# Screening crystals with the half-Heusler structure by density

The aim is to find, among 10 crystals with the half-Heusler structure, one whose density comes to 7.41 g/cm³, within 0.20 g/cm³. I ran PET-OMAD-S in UPET for one candidate at a time. The mean atomic mass of each candidate was already known. I list it below.

```
candidate  mean atomic mass (u)
LiCuS                     34.18
TiNiSb                    76.11
HfNiGe                   103.27
AlCuIr                    94.25
HfInAu                   163.43
NbCoPb                   119.68
VCoSi                     45.99
ScAuSi                    90.00
LuPdSb                   134.38
NbRuSi                    74.02
```

Among crystals with the half-Heusler structure, the earlier calculations mostly pair a higher mean atomic mass with a higher density. I applied this rule only to crystals with the half-Heusler structure when choosing the next candidate.

I started with AlCuIr, whose density came out as 10.52 g/cm³. That is too high, so I moved to a crystal with a lower mean atomic mass: VCoSi, at 45.99 u. It gave 5.93 g/cm³. From a linear estimate through the last two results, the target lies near a mean atomic mass of 61.55 u. The closest remaining candidate is NbRuSi, at 74.02 u. It gave 7.38 g/cm³. With this result within the tolerance, the search is over after three runs, and this is the crystal I was after.